### Finding the strain along [0001] under uniaxial stress at which AlAs (wurtzite) reaches a chosen volume per atom

The aim is a volume per atom of 23.06 Å³ for AlAs (wurtzite), within 0.03 Å³, by changing the strain along [0001] under uniaxial stress. Each setting was calculated with PBEsol, using VASP 6.6.1. One thing to be aware of is that the setting cannot be varied freely. Runs are possible at -2, -1, 0, +1 and +2 % and at no other values.

I started at 0 %, which gives 22.91 Å³. The current result is too low, and stretching a crystal usually gives it more volume. Putting those two together, the next setting to try was +2 %. It gave 23.19 Å³. A linear estimate from the last two runs suggests +1.1 %. I ran the nearest available setting, +1 %, and got 23.05 Å³. That is within the tolerance, so the search stops here.